## Finding the biaxial strain in the (001) plane that gives Zr3TiO8 (I-42m) a chosen band gap

At which biaxial strain in the (001) plane does the band gap of Zr3TiO8 (I-42m) come to 3.261 eV, within 0.008 eV? This is answered with PBE in VASP. Values can be obtained at -1, 0, +1 and +2 %, but not in between.

A first run is made at 0 %. The result is 3.383 eV. This is above the target. A second run, at -1 %, is needed to find the direction. It gives 3.425 eV. The value moved away from the target. So the next run is at +2 %, on the other side. It gives 3.261 eV. This lies close enough to the target of 3.261 eV. The search stops after three runs.